At which biaxial strain in the (0001) plane does the mean nearest-neighbour distance of LiMg7 (P-6m2) reach 3.1515 Å, within 0.0005 Å? Calculations with CHGNet 0.3.0 in the chgnet package answer this. Calculations can be run at -0.5, 0, +0.5 and +1 % and at no other settings.

At -0.5 %, the first calculation gives 3.1615 Å.

Result of the first run, at the edge of the range: too high. The search therefore moves to the only side left and runs 0 %, obtaining 3.1589 Å.

From a straight line through the last two results, the target lies near +1.42 %. At +1 %, the closest available setting, the result is 3.1513 Å.

This meets the target 3.1515 Å within the tolerance. The search ends here, after three runs.